This entry records the search for a crystal, among 10 crystals of three elements, with a maximum zone-centre phonon frequency without LO shift of 1024.6 cm⁻¹, within 40.0 cm⁻¹. The maximum zone-centre phonon frequency without LO shift is calculated with SevenNet-l3i5 in SevenNet, one candidate at a time. The following table lists the volume per atom of the candidates, taken from previous calculations.

| candidate | structure | volume per atom (Å³) |
|---|---|---|
| KYF4 | R-3m | 16.55 |
| HfTiN2 | C2/m | 10.79 |
| In8AuSb | C222 | 27.52 |
| Hg7SeS6 | R3m | 27.61 |
| Pd2BC2 | I4/mmm | 10.97 |
| Ba3EuSi8 | Cmmm | 24.54 |
| GePb2C | R3m | 26.24 |
| BaSnO2 | P2_1/c | 20.61 |
| BaCaH4 | Pmn2_1 | 15.12 |
| TlSnF3 | cubic perovskite | 20.99 |

Among crystals of three elements, earlier results indicate that a larger volume per atom mostly goes with a lower maximum zone-centre phonon frequency without LO shift. The choice of candidates follows this trend.

The search begins with GePb2C, for which the calculated maximum zone-centre phonon frequency without LO shift is 399.2 cm⁻¹.

With the value too low, BaCaH4 is chosen next for its smaller volume per atom of 15.12 Å³. The calculation returns 1038.3 cm⁻¹.

The deviation from the target is within the tolerance, which identifies this crystal as the one sought.